**Screening crystals that contain boron for a target formation energy**

We ask which of 11 crystals that contain boron has a formation energy of -2.3094 eV/atom, within 0.0900 eV/atom, and calculate the formation energy one candidate at a time with LAK in VASP.

The following table collects the mean nearest-neighbour distance of the candidates, taken from earlier calculations.

| candidate | structure | mean nearest-neighbour distance (Å) |
|---|---|---|
| B3SbO6 | C2 | 1.43 |
| GaIn4BN6 | P3 | 1.89 |
| Al3BN4 | P-43m | 1.75 |
| TiB2 | I4_1/amd | 1.95 |
| GaBAs2 | R3m | 2.20 |
| TaB2 | I4_1/amd | 2.00 |
| Al2GaB3N6 | P31m | 1.65 |
| Y3Al2BN6 | P3m1 | 1.93 |
| PbBIF4 | F-43m | 1.95 |
| B3AsO6 | C2 | 1.41 |
| InBP2 | R3m | 2.15 |

The search draws on earlier results for crystals that contain boron, in which the formation energy is mostly higher where the mean nearest-neighbour distance is larger.

For InBP2, the first candidate, we obtain a formation energy of 0.0662 eV/atom. Too high. The next candidate, B3SbO6, has a smaller mean nearest-neighbour distance (1.43 Å) and yields -2.3474 eV/atom. With this result the search finds its crystal and stops after two runs.